We want to find, among 10 indium-doped crystals, one whose substitution energy is 0.864 eV to within 0.080 eV. Each candidate is calculated in turn with PBEsol in VASP. We begin from the change in volume per atom of each candidate, known from earlier calculations and shown in the table below.

\begin{tabular}{lrrr}
\hline
candidate & crystal structure & defect & change in volume (\%) \\
\hline
V2Pb3O8 & C2 & In-doped, cell of 26 atoms & -2.360 \\
SnPb3S4 & P4/mmm & In-doped, cell of 32 atoms & -0.403 \\
Si2GeSnO8 & Cmmm & In-doped, cell of 48 atoms & 2.603 \\
Cd4TeSe3 & P3m1 & In-doped, cell of 32 atoms & 1.073 \\
MgZnO2 & Cm & In-doped, −1.5\% biaxial strain in the (10-10) plane, cell of 36 atoms & 1.638 \\
Cd2HgS3 & P3m1 & In-doped, cell of 36 atoms & 0.860 \\
ThCoSn & P-62m & In-doped, cell of 27 atoms & -0.059 \\
ZnCd5Se6 & R3 & In-doped, cell of 24 atoms & 1.282 \\
GeSnO4 & Pmn2\_1 & In-doped, cell of 24 atoms & 1.533 \\
TaSiC2 & P6\_3mc & In-doped, cell of 32 atoms & 2.692 \\
\hline
\end{tabular}

The choice is guided by a trend seen in earlier results for indium-doped crystals: a larger change in volume per atom mostly comes with a higher substitution energy.

A first calculation for In-doped Cd4TeSe3 yields a substitution energy of 0.688 eV. Being below the target, this points to a larger change in volume per atom, so we try In-doped ZnCd5Se6 at 1.282 %. It yields 0.821 eV. It matches the target of 0.864 eV, and the search stops with this crystal.